At which biaxial strain in the (0001) plane does the mean nearest-neighbour distance of Sn3TeSe2 (P-3m1) reach 3.059 Å, within 0.001 Å? SevenNet-0 calculations in SevenNet answer this. Calculations are available only at the following settings: -0.75, 0, +0.75 and +1.5 %.

Starting at −0.75 %, the value comes out as 3.056 Å. Because stretching a crystal usually moves its atoms apart and the value so far is too low, +0.75 % is the setting to try next. It gives 3.066 Å.

Drawing a straight line through the last two results puts the target near −0.30 %. At 0 %, the nearest setting, the value is 3.061 Å. The target of 3.059 Å falls between the results for −0.75 % and 0 %, which are neighbours among the available settings. Neither result is within the tolerance, so the search ends without a match. The nearest value, 3.061 Å, comes from 0 %, and linear interpolation places the target at about −0.30 %.